### Searching among crystals that contain nickel for a chosen density

We seek a crystal with a density of 9.37 g/cm³, within 0.10 g/cm³, among 13 crystals that contain nickel. Each candidate is calculated in turn with OFR2, using VASP.

The following table gives the known mean atomic mass of each candidate.

| candidate | mean atomic mass (u) |
|---|---|
| Al2Ni (I4/mcm) | 38 |
| VNi3 (I4/mmm) | 57 |
| MnNi (CsCl type) | 57 |
| TaNi3 (I4/mmm) | 89 |
| MnNi6Sn (Fm-3m) | 66 |
| NiPtSiGe (Pmn2_1) | 89 |
| NiAuSn4 (P4/mmm) | 122 |
| BaNiCu2 (R3m) | 81 |
| MnNi3 (Cu3Au type) | 58 |
| LiCoNiGe (F-43m) | 49 |
| NbNi3 (I4/mmm) | 67 |
| VCrNi8 (P4/m) | 57 |
| NiGe (Pnma) | 66 |

In crystals that contain nickel, the density has mostly increased with the mean atomic mass in earlier results. The search relies on this tendency when choosing candidates. The calculation begins with VNi3 and yields 8.74 g/cm³. Since the result is too low, a candidate with a higher mean atomic mass is chosen. MnNi6Sn has a mean atomic mass of 66 u and gives 9.31 g/cm³. This is the crystal that was looked for. No further candidate needs to be examined.